**Biaxial strain in the (0001) plane and the minimum direct gap of SiGe3O8 (R-3)**

Calculations with PBEsol in SIESTA show at which biaxial strain in the (0001) plane the minimum direct gap of SiGe3O8 (R-3) comes to 0.98 eV, within 0.03 eV. The available settings are -1.2, 0, +1.2 and +2.4 %. No others can be used.

We start at -1.2 %. The result is 1.62 eV. The search started from an extreme setting. That run gave a value that was too high. All remaining settings therefore lie on one side. The next choice was 0 %, which gave 1.47 eV.

The value moved the right way but has not reached the target. We continue to +1.2 %. It yields 1.27 eV. The last two runs suggest, on a straight line, about +2.9 %. So the next run is at +2.4 %, the nearest setting. It gives 0.99 eV. The value falls within the tolerance. The search took four runs in all.